Target density search in crystals of space group P6_3/mmc

Sought here is a crystal among 13 crystals of space group P6_3/mmc with a density of 5.552 g/cm³, within 0.400 g/cm³. Values come from PBE in VASP, one candidate at a time. For guidance, the known mean atomic mass of each candidate appears in the following table.

```
candidate  mean atomic mass (u)
RuSe3                     84.50
PbO                      111.60
IrB3                      56.16
Li3Ta                     50.44
ZnMo3                     88.31
AlTl3                    160.03
SrMg2                     45.41
CoRu4                     92.64
YB                        49.86
Li3B                       7.91
BBi                      109.89
CaTa2                    133.99
ZnOs2                    148.61
```

Guiding the choice is a trend from earlier results for crystals of space group P6_3/mmc: those with a higher mean atomic mass mostly have a higher density.

First up: AlTl3, with a density of 9.334 g/cm³. That is too high, so a crystal with a lower mean atomic mass is next: PbO, whose mean atomic mass is 111.60 u. It gives 8.909 g/cm³. With the value too high, RuSe3 is tried next for its lower mean atomic mass of 84.50 u. Result: 5.807 g/cm³. That matches the target of 5.552 g/cm³, so this is the crystal the search was looking for. Total: three runs.